The goal is a volume per atom of 13.389 Å³ for GaInN2 (P-4m2), within 0.008 Å³. We vary the biaxial strain in the (001) plane and calculate with PBEsol in Quantum ESPRESSO 7.5. Calculations are available only at -0.5, 0, +0.5 and +1 %.

Run one uses 0 % and gives 13.280 Å³. The current result is too low. It is known that stretching a crystal usually gives it more volume. The search therefore moves to +0.5 %, which gives 13.332 Å³. A linear estimate from the last two runs gives about +1.05 %. We run at +1 %, the closest setting, and obtain 13.384 Å³. It matches the target of 13.389 Å³ within the tolerance. No further runs are needed.